# A survey of crystals that contain aluminium for a target volume per atom

Which of 12 crystals that contain aluminium attains a volume per atom of 6.86 Å³, within a tolerance of 0.50 Å³? Candidates are calculated in turn, at the PBE level in the unnamed code. The table below gives the mean atomic mass of each candidate, which is known in advance.

| candidate | structure | mean atomic mass (u) |
|---|---|---|
| Al2Cl2F | R-3m | 28.8 |
| YAl3N4 | P1 | 28.2 |
| AlN | I4/mcm | 20.5 |
| Ta3AlSn2Bi2O16 | P1 | 61.7 |
| AlTlP | P6_3/mmc | 87.4 |
| Al5Co2Ni3 | P4/mmm | 42.9 |
| ScAl2P3 | P4/mmm | 32.0 |
| Al3BAs4 | Pmm2 | 48.9 |
| AlN | Fdd2 | 20.5 |
| AlH5 | P-6m2 | 5.3 |
| SrAl2O2 | P6/mmm | 34.7 |
| NaAl | CsCl type | 25.0 |

The choice is guided by earlier results for crystals that contain aluminium, in which the volume per atom is mostly larger where the mean atomic mass is higher.

1. We begin with Al5Co2Ni3, which gives 11.93 Å³.
2. This is too high, so a crystal with a lower mean atomic mass is taken next: AlN (I4/mcm), whose mean atomic mass is 20.5 u. It gives 11.12 Å³.
3. To lower the result, a candidate with a lower mean atomic mass is needed, and AlH5 (5.3 u) is calculated next, giving 6.97 Å³.

The result agrees with the target of 6.86 Å³ to within the tolerance, so this crystal is the one required.